This search looks among 11 crystals of space group P3m1 for one whose minimum optical phonon frequency equals 73.32 cm⁻¹, within 3.00 cm⁻¹. Candidates are calculated one after the other with PBE in CP2K.

Each candidate's mean atomic mass is already known. The table below lists these values.

```json
[
  {"candidate": "MnZnSO", "mean atomic mass (u)": 42},
  {"candidate": "CdHg2Te2Se", "mean atomic mass (u)": 141},
  {"candidate": "GaIn2As2P", "mean atomic mass (u)": 80},
  {"candidate": "LiAlS2", "mean atomic mass (u)": 25},
  {"candidate": "GaIn2Sb2N", "mean atomic mass (u)": 93},
  {"candidate": "Si4GeC", "mean atomic mass (u)": 33},
  {"candidate": "Ga2SbAs", "mean atomic mass (u)": 84},
  {"candidate": "CdHgSeS", "mean atomic mass (u)": 106},
  {"candidate": "Al2PN", "mean atomic mass (u)": 25},
  {"candidate": "ZnCd2S3", "mean atomic mass (u)": 64},
  {"candidate": "Sn2PbC3", "mean atomic mass (u)": 80}
]
```

Among crystals of space group P3m1, a higher mean atomic mass has mostly gone with a lower minimum optical phonon frequency in earlier results. This trend guides the choice of candidates.

1. Starting with CdHgSeS, the calculated minimum optical phonon frequency is 28.27 cm⁻¹.
2. The result is below the target. The search therefore moves to a crystal with a lower mean atomic mass, ZnCd2S3 (64 u), which gives 40.25 cm⁻¹.
3. To bring the value up, the next candidate should have a lower mean atomic mass. The choice is Si4GeC, at 33 u, which gives 101.05 cm⁻¹.
4. By a straight line through the two latest results, the target lies near a mean atomic mass of 47 u. So next is MnZnSO, at 42 u: 74.23 cm⁻¹.

This value matches 73.32 cm⁻¹ within the tolerance, so this crystal is the one that was looked for.